At what biaxial strain in the (0001) plane would the volume per atom of Co3RuSi3Ge (R3) reach 11.74 Å³, within 0.02 Å³? Calculations with PET-OMat-S in UPET were used to find out. Only a fixed set of settings was available for the simulations: -3, -2, -1 and 0 %.

The search began at 0 %, which gave 11.88 Å³.

The value so far was too high. Since stretching a crystal usually gives it more volume, the next run used −2 %, which gave 11.60 Å³.

A linear estimate from the last two runs put the target near −1.0 %, so the run was made at −1 %, the closest setting available. It gave 11.74 Å³.

This result fell within the tolerance, so no further runs were needed. In all, the search took three runs.

Each run mentioned above is listed here in the order in which it was done.

```
strain (%)  volume per atom (Å³)
0                          11.88
−2                         11.60
−1                         11.74
```